# Adjusting pressure to reach a target volume per atom in Li2Te (antifluorite)

For Li2Te (antifluorite), the pressure is varied until the volume per atom comes to 20.449 Å³ within 0.100 Å³, with each run calculated by PBEsol in ABINIT. For now, the runs are limited to the settings 0, 1.5, 3 and 4.5 GPa.

Starting at 0 GPa, the calculation gives 22.397 Å³. The value so far is too high. Because pressure lowers the volume per atom, the next run uses 1.5 GPa, which gives 21.309 Å³.

Using a straight line through the two latest results gives about 2.7 GPa, and the run at 3 GPa, the nearest setting, gives 20.431 Å³. With this result inside the tolerance, no further runs are needed.